We seek, among 13 elemental crystals, one whose bulk modulus is 42.9 GPa within 6.0 GPa, calculating the bulk modulus of one candidate at a time with vdW-DF-cx in SIESTA. Volume per atom of the candidates, from earlier calculations:

| candidate | structure | volume per atom (Å³) |
|---|---|---|
| Ta | bcc | 17.80 |
| Pd | fcc | 14.60 |
| Nb | bcc | 17.66 |
| S | Pm-3m | 17.06 |
| Ir | fcc | 14.19 |
| Se | P3_121 | 24.25 |
| Ge | P4_32_12 | 21.43 |
| Bi | Pm-3m | 33.88 |
| Au | bcc | 17.51 |
| Ti | fcc | 16.85 |
| Au | fcc | 17.23 |
| S | Cmmm | 16.92 |
| Al | fcc | 16.40 |

In earlier results for elemental crystals, the bulk modulus is mostly lower where the volume per atom is larger. This is used to select among the candidates.

Starting with Nb, the bulk modulus comes out as 186.1 GPa. The result exceeds the target. Next: Ge, whose volume per atom is larger (21.43 Å³). Result: 62.8 GPa. Estimate (straight line, last two results): volume per atom of 22.04 Å³. Remaining candidate closest to it: Se, 24.25 Å³. Result: 39.0 GPa. This meets the target of 42.9 GPa, so the search ends with this crystal.